# Screening crystals of space group R32 for a given mean nearest-neighbour distance

To find which of 10 crystals of space group R32 has a mean nearest-neighbour distance of 2.630 Å within 0.030 Å, I calculated the candidates one by one with r2SCAN+D3(BJ)-ATM in the unnamed code.

The following table lists the mean atomic mass of each candidate, which was known before the search.

\begin{tabular}{lr}
\hline
candidate & mean atomic mass (u) \\
\hline
BaHfAl2O6 & 46.58 \\
GaInSe3 & 84.29 \\
Ag5Sn & 109.68 \\
GaInS3 & 56.14 \\
GaInTe3 & 113.47 \\
GaInO3 & 46.51 \\
LaAl2BiO6 & 49.78 \\
LaLuGa2O6 & 54.93 \\
LaLuAl2O6 & 46.38 \\
GaIn3O6 & 51.02 \\
\hline
\end{tabular}

For crystals of space group R32, earlier calculations show that the mean nearest-neighbour distance mostly rises with the mean atomic mass: a higher mean atomic mass usually comes with a larger mean nearest-neighbour distance. This guided my choice.

1. For the first candidate, GaInO3, the calculation gives 2.022 Å.
2. To raise the result, I turned to GaInSe3, which has a higher mean atomic mass of 84.29 u. Its result is 2.611 Å.

With this result, the crystal meets the target value 2.630 Å, and no further candidates were needed.